The task is to find, among 13 crystals that contain lithium, a crystal whose linear thermal expansion coefficient at 300 K is 16 ×10⁻⁶/K within 1 ×10⁻⁶/K. The calculations use PBEsol in Quantum ESPRESSO. They are done one candidate at a time. The bulk modulus of every candidate is known from earlier calculations. Here they are.

| candidate | structure | bulk modulus (GPa) |
|---|---|---|
| Na2LiPb | F-43m | 19.54 |
| BaLiAs | P-6m2 | 37.44 |
| LiAlAu2 | Heusler | 114.54 |
| NaLiSe | half-Heusler | 29.17 |
| Li3AgCl4 | Pm-3m | 40.97 |
| LiPd2Ge | Heusler | 143.31 |
| LiPt3 | Cu3Au type | 215.38 |
| LiCu | P4/mmm | 63.65 |
| Li4Al4Si3Ge | P-43m | 64.21 |
| LiAg2Ge | Heusler | 80.92 |
| LiNbO3 | R-3 | 88.08 |
| NaLi3Te2 | Pn-3m | 24.97 |
| Li2AgAu | Heusler | 60.66 |

For crystals that contain lithium, bulk modulus and linear thermal expansion coefficient at 300 K tend to move in opposite directions. A higher bulk modulus mostly means a smaller linear thermal expansion coefficient at 300 K. This trend steers the search.

Starting with NaLi3Te2, we obtain 26 ×10⁻⁶/K. Too high. The next choice is LiNbO3, whose bulk modulus is higher, at 88.08 GPa. Its result is 20 ×10⁻⁶/K. Drawing a straight line through the last two results gives about 130.15 GPa for the bulk modulus. Of those left, LiPd2Ge (143.31 GPa) is nearest: 15 ×10⁻⁶/K. This is the crystal we wanted. No further candidates are needed.